## Which of the crystals that contain calcium has the maximum zone-centre phonon frequency without LO shift we want

I used PBE in the unnamed plane-wave code to find which of 13 crystals that contain calcium reaches a maximum zone-centre phonon frequency without LO shift of 724.36 cm⁻¹. The tolerance was 20.00 cm⁻¹, and each run covered one candidate. Each candidate's mean atomic mass is already available. I list them below.

\begin{tabular}{lrr}
\hline
candidate & structure & mean atomic mass (u) \\
\hline
SrCaNCl & R3m & 44 \\
Ca2CuI2Cl4 & I4/mmm & 60 \\
CaZnPI & R3m & 66 \\
CaHf2SnO6 & Amm2 & 61 \\
CaLiAs & P-62m & 41 \\
CaLaCu4Ge4 & C2/m & 72 \\
CaInAs & P-62m & 77 \\
SrCa2Zr3O9 & P4/mmm & 39 \\
SrCaZr2O6 & Cmmm & 41 \\
Na4Ca2CS2 & P4/mmm & 28 \\
CsCaCl3 & cubic perovskite & 56 \\
Ca2TiSnO6 & Pmm2 & 34 \\
CaHfAl2O6 & P4/mmm & 37 \\
\hline
\end{tabular}

Earlier results for crystals that contain calcium show that those with a higher mean atomic mass mostly have a lower maximum zone-centre phonon frequency without LO shift. I used that to choose among the candidates.

The first candidate is SrCaNCl. Its maximum zone-centre phonon frequency without LO shift comes out as 397.31 cm⁻¹. Too low, so I picked Ca2TiSnO6, whose mean atomic mass is lower at 34 u. Its result is 751.23 cm⁻¹. A straight line through the last two results puts the target at a mean atomic mass of about 35 u. CaHfAl2O6 comes nearest among those left, at 37 u. It gives 806.98 cm⁻¹. CaHfAl2O6 took the result further from the target. That shows the mean atomic mass is only a rough guide. The next candidate, SrCaZr2O6, has a higher mean atomic mass of 41 u and gives 734.68 cm⁻¹. So this is the crystal that meets 724.36 cm⁻¹.